The task is to find the pressure at which YNbO4 (P-4m2) has a lattice parameter c of 5.2611 Å, within 0.0100 Å. The runs use SCAN in VASP 6.6.1. Only the following settings are available: 0, 5, 10, 15 and 20 GPa.

The search begins at 0 GPa, with a result of 5.3765 Å. Because pressure usually shortens the lattice parameters and the current value is too high, the next setting to try is 10 GPa. This yields 5.2550 Å.

The tolerance is met. The search stops here. The runs, interpolated, place exactly 5.2611 Å near 9.50 GPa.